To answer at which share of Tl replaced by Zn the lattice parameter a of YTl (CsCl type) reaches 5.12 Å within 0.02 Å, runs with LDA in ABINIT 10.8.3 are carried out. Only the settings 0, 33.3, 66.7 and 100 % were available for the runs.

With 100 % as the first setting, the result is 4.91 Å. Because the opening run already used the outermost setting and came out too low, the search could move in one direction only. The next run used 66.7 %, with the result 5.03 Å. The last two runs, joined by a straight line, place the target at about 42 %. At 33.3 %, the nearest setting to that, the result is 5.13 Å. This is within the tolerance, so the search ends here.